Which biaxial strain in the (001) plane gives HfTi3N4 (P4/mmm) a strain normal to the plane of -0.395 %? A result within 0.040 % counts as a hit. Runs are made with PBE in VASP. Settings in between cannot be run. The allowed settings are -1, -0.5, +0.5 and +1 %.

The first run is at -0.5 %. It gives 0.218 %. The last result was too high. The next step follows from the fact that a crystal that is stretched in a plane usually gets thinner across it. We therefore try +0.5 %. The run gives -0.205 %.

A linear estimate from the last two runs points to about +0.95 %. We take the nearest setting, +1 %. The result is -0.400 %. This result matches -0.395 % within the tolerance. So the search is complete.